**Picking out one of the crystals of four elements by its minimum direct gap**

We have 12 crystals of four elements and want one whose minimum direct gap is 1.46 eV, plus or minus 0.10 eV. One candidate at a time, we calculate it with LDA in GPAW.

We start with the mean atomic mass, which is known for all of them.

| candidate | structure | mean atomic mass (u) |
|---|---|---|
| HfTiPb2O6 | Fm-3m | 74 |
| CaZr2PbO6 | Pmm2 | 53 |
| AlIn2AsP2 | I-4m2 | 66 |
| Ba2SbPO6 | Fm-3m | 52 |
| Ca2TiSnO6 | I4/m | 34 |
| Ti4CoIr3Sb4 | P-43m | 110 |
| Al3InAsP3 | Pmm2 | 45 |
| YCuS2O8 | Amm2 | 29 |
| ScTaSn2O6 | P4/mmm | 56 |
| W2TeSe2S | P3m1 | 114 |
| Al2InBAs4 | Pm | 60 |
| BiSbTe2S | R3m | 124 |

So for crystals of four elements, the earlier results suggest a rule: when the mean atomic mass is higher, the minimum direct gap is mostly smaller. We use that to pick candidates.

1. So we try CaZr2PbO6 first, and the minimum direct gap is 3.34 eV.
2. The value is above the target, so we move to Ti4CoIr3Sb4, with its higher mean atomic mass of 110 u. It gives 0.87 eV.
3. Since that's too low, we look for a lower mean atomic mass. For AlIn2AsP2 the mean atomic mass is 66 u, and the result is 0.91 eV.
4. We're under the target, so the next candidate should have a lower mean atomic mass. ScTaSn2O6 has 56 u, and it comes out at 1.52 eV.

So this crystal is the match, and the search ends after four runs.